Search over 13 crystals that contain cobalt for a density of 8.6 g/cm³, to within 0.3 g/cm³. Calculations: PBEsol in GPAW 26.7.0, one crystal at a time.

Each candidate's mean atomic mass, known beforehand, is listed below.

| candidate | mean atomic mass (u) |
|---|---|
| TiCoCu2 (P4mm) | 58.47 |
| MnCr2CoGe2 (P3m1) | 60.52 |
| FeCoAs2 (Pmn2_1) | 66.16 |
| NbCo2 (P6_3/mmc) | 70.26 |
| CoCu3 (Pmm2) | 62.39 |
| CoNiSiGe (P4mm) | 54.59 |
| ZnCoF4 (Cmmm) | 33.38 |
| CoNi3Si2 (Pmc2_1) | 48.53 |
| Al3Co (P-3m1) | 34.97 |
| MnCo6Pt (Fm-3m) | 75.45 |
| Co7W (P4/mmm) | 74.55 |
| CoAg2SnS4 (I-42m) | 65.20 |
| Co2NiRu (Cmmm) | 69.41 |

Guide for the search: among crystals that contain cobalt, the mean atomic mass and the density have mostly risen together in earlier results, a higher mean atomic mass going with a higher density.

For ZnCoF4, taken first, the calculated density is 4.8 g/cm³. That is below the target. Moved to a higher mean atomic mass with TiCoCu2, at 58.47 u. Result: 8.0 g/cm³. A straight line through the last two results puts the target at a mean atomic mass of about 63.17 u. Nearest of those left is CoCu3, at 62.39 u, and it gives 9.3 g/cm³. The last two results, joined by a straight line, meet the target at a mean atomic mass of about 60.28 u. Of the remaining crystals, MnCr2CoGe2 (60.52 u) is closest. It gives 8.4 g/cm³. This crystal meets the target of 8.6 g/cm³. Search ended after four runs.